Target ionisation energy for Zn2SeS (P3m1): search over thickness of a film with (11-20) faces

At which thickness of a film with (11-20) faces does the ionisation energy of Zn2SeS (P3m1) come to 6.053 eV, within 0.010 eV? Calculations with PBE in SIESTA 5.4.2 are used to answer this. All structures were relaxed with r2SCAN before these calculations. Runs can be performed at 3.9, 5.8, 7.8 and 9.7 Å, and at no other setting.

A first calculation at 7.8 Å gives 5.900 eV. The value is too low. One run does not indicate the direction, so a second run follows at 3.9 Å, giving 6.057 eV. This lies within the tolerance of the target value, and the search ends here.